**Which of the crystals that contain indium has the wanted mean nearest-neighbour distance**

Calculations with PBE, run in GPAW 26.7.0, are used here to find which of 12 crystals that contain indium has a mean nearest-neighbour distance of 2.20 Å, within a tolerance of 0.03 Å, testing one candidate at a time. The following table shows the mean atomic mass of each candidate, a property available before the search begins.

\begin{tabular}{lr}
\hline
candidate & mean atomic mass (u) \\
\hline
InNi3Bi (P-6m2) & 100 \\
In2Au (antifluorite) & 142 \\
InPt3 (Cu3Au type) & 175 \\
AlGaIn2Se6 (R3) & 80 \\
Al2InSb3 (P3m1) & 89 \\
InBi (CsCl type) & 162 \\
InAg3 (Cmmm) & 110 \\
AlInO3 (P6\_3/mmc) & 38 \\
AlInAg2Te4 (I-4) & 108 \\
Ga2InAs3 (Imm2) & 80 \\
GaInN2 (R-3m) & 53 \\
In4Te3S (Cmmm) & 109 \\
\hline
\end{tabular}

The choice of candidates is guided by what earlier results show for crystals that contain indium: a higher mean atomic mass usually comes with a larger mean nearest-neighbour distance. First in line is In2Au, with a result of 2.89 Å. To bring the value down toward the target, we take GaInN2, with a lower mean atomic mass of 53 u. Its result is 2.22 Å. That result lies within the tolerance, which makes this crystal the one being sought. The search ends after two runs.